### The density of LiNiO2 (R-3m) as a function of the pressure

Using PBEsol in VASP 6.6.1, we seek the pressure for which the density of LiNiO2 (R-3m) comes to 5.179 g/cm³, allowing a tolerance of 0.010 g/cm³. Because the runs could be performed only at 0, 2, 4 and 8 GPa, the search for the wanted value is restricted to these settings.

A first calculation at 0 GPa gives 4.916 g/cm³. The value so far was too low. Because pressure raises the density, the next run used 4 GPa, which gave 5.053 g/cm³. A straight line through the last two runs reaches the target at about 7.7 GPa. The nearest available setting is 8 GPa, which gives 5.180 g/cm³. The value is therefore acceptable, and the search concludes after three runs in total.